**Finding a crystal with a chosen maximum zone-centre phonon frequency without LO shift among crystals that contain germanium**

A maximum zone-centre phonon frequency without LO shift of 717.2 cm⁻¹, to within 20.0 cm⁻¹, is sought among 12 crystals that contain germanium. Each candidate in turn is calculated with PET-MAD-S 1.6 in UPET.

The following table lists the mean nearest-neighbour distance of the candidates, drawn from calculations carried out earlier.

```
candidate   structure  mean nearest-neighbour distance (Å)
Si7GeSn2         Imm2                                 2.43
SiGe9             R3m                                 2.44
Ru4SiGe3           R3                                 2.42
Si3Ge5C2           Cm                                 2.13
RbLaAl2Ge2       Pmm2                                 2.79
Si6GePb3          R3m                                 2.48
SiGeSn2          C222                                 2.79
K2GeBr6        P4/mnc                                 2.71
ThGeTe         I4/mmm                                 3.11
Si5GePb2           Cm                                 2.47
Si4GeC             Cm                                 2.09
GeSn        rock salt                                 2.88
```

Among crystals that contain germanium, a larger mean nearest-neighbour distance has mostly gone with a lower maximum zone-centre phonon frequency without LO shift in earlier results, and the choice of candidates is guided by this.

1. First, Ru4SiGe3 is calculated, giving a maximum zone-centre phonon frequency without LO shift of 387.9 cm⁻¹.
2. That falls short, so the next candidate is Si4GeC, with a smaller mean nearest-neighbour distance of 2.09 Å. The calculation gives 724.2 cm⁻¹.

This crystal matches the target within the tolerance and is the one sought.